# Mean nearest-neighbour distance of CrReS6 (P4/m) as a function of pressure

The runs below seek the pressure at which CrReS6 (P4/m) has a mean nearest-neighbour distance of 2.097 Å, within 0.008 Å. All of them were carried out with r2SCAN in the unnamed plane-wave code. The settings available for runs are 0, 5, 10 and 20 GPa, and each run uses exactly one of them.

The initial run is made at 0 GPa and gives 2.161 Å. The value so far was too high, and since pressure usually brings the atoms closer together, the search moved to 10 GPa, which gave 2.111 Å. Moving in the same direction as before, since the previous step fell short, the next run at 20 GPa yields 2.073 Å. Although the target of 2.097 Å lies between the results of 10 GPa and 20 GPa, which are neighbours among the available settings, neither result is within the tolerance, so no setting was found. Of the two, 10 GPa is closer, at 2.111 Å, and a straight line through both results reaches the target near 13.7 GPa.